### Progress on matching a set formation energy among crystals that contain niobium

We have been working through 9 crystals that contain niobium to find one with a formation energy of -0.17 eV/atom, within 0.04 eV/atom, by calculating the formation energy of each candidate in turn with rev-vdW-DF2 in Quantum ESPRESSO. Below, each candidate appears with its mean atomic mass, which was available from the outset.

| candidate | mean atomic mass (u) |
|---|---|
| NbW3Se8 (P-6m2) | 106 |
| NbAlW (P-6m2) | 101 |
| NbSnTe4 (P-6m2) | 120 |
| NbW3S8 (Imm2) | 75 |
| Nb2SeS3 (P3m1) | 60 |
| NbW3S8 (P-6m2) | 75 |
| NbW3Te3Se5 (P3m1) | 119 |
| NbReTe2S2 (P-6m2) | 100 |
| NbW3Te8 (P-6m2) | 139 |

Earlier results for crystals that contain niobium show that those with a higher mean atomic mass mostly also have a higher formation energy, and this was used to guide the choice of candidates.

We began with NbW3Te8 and obtained a formation energy of -0.11 eV/atom. That was higher than wanted, so the search continued with NbSnTe4, which has a lower mean atomic mass at 120 u. Its result was -0.16 eV/atom. The search therefore stopped with this crystal as the one being looked for.